Matching of a target band gap within a set of crystals of three elements

Which of 9 crystals of three elements has a band gap of 1.12 eV, to within 0.10 eV, is determined by calculating one candidate after another with PBEsol+D3 in PySCF. Structural relaxation was carried out with PBEsol before the calculations reported here. The candidates are listed below together with their mean atomic masses, which are known in advance.

```
candidate         mean atomic mass (u)
ZnCd3S4 (P-43m)                     66
Cd3HgSe4 (P3m1)                    107
GaIn3Sb4 (P-43m)                   113
GaAlN2 (P-4m2)                      31
K3Br2Cl (P-6m2)                     52
ZnCd3Te4 (P-43m)                   114
In4SbAs3 (Pmm2)                    101
ZnCd3Se4 (P-43m)                    90
In2AsP (R3m)                        84
```

Candidates were chosen with reference to earlier results for crystals of three elements, which show that a higher mean atomic mass mostly goes with a smaller band gap. Starting with In2AsP, a value of 0.00 eV is obtained. With the result below the target, K3Br2Cl is selected next for its lower mean atomic mass of 52 u. This yields 4.38 eV. This result is too high, so a crystal with a higher mean atomic mass is taken next: ZnCd3S4, with a mean atomic mass of 66 u. It gives 1.15 eV. This is within the tolerance of the target, 1.12 eV, and this crystal is therefore identified as the one sought. The search ended after three runs.